**Share of Ga replaced by Al and the lattice parameter a of GaBP2 (R3m)**

This section asks one question. What share of Ga replaced by Al gives GaBP2 (R3m) a lattice parameter a of 3.4903 Å, within 0.0004 Å? Runs with PET-MAD-S 1.6+D3(BJ) in UPET 0.3.1 settle it. The available settings are 0, 33.3, 66.7 and 100 %. No others can be used.

We start at 0 %. The result is 3.4987 Å. The search started from an extreme setting. That run gave a value that was too high. All remaining settings therefore lie on one side. The next choice was 66.7 %, which gave 3.4929 Å.

The last two runs suggest, on a straight line, about 97 %. So the next run is at 100 %, the nearest setting. It gives 3.4902 Å. This meets the target of 3.4903 Å within the tolerance. The search ends after three runs.